We searched for the share of Mg replaced by Zn that gave Mg2SiGeN4 (Pc) a lattice parameter b of 6.4163 Å, within 0.0090 Å. The calculations used PET-MAD-S 1.6+D3(BJ) in UPET 0.3.1. Runs were possible only at 0, 25, 50, 75 and 100 %.

At 25 %, the first run gave 6.4639 Å. That was too high. One run did not show which way to go, so we tried 0 %. It gave 6.5065 Å.

We drew a straight line through the last two results. It hit the target near 53 %. We ran the closest setting, 50 %, and got 6.4121 Å. That fell within the tolerance. No further run was needed.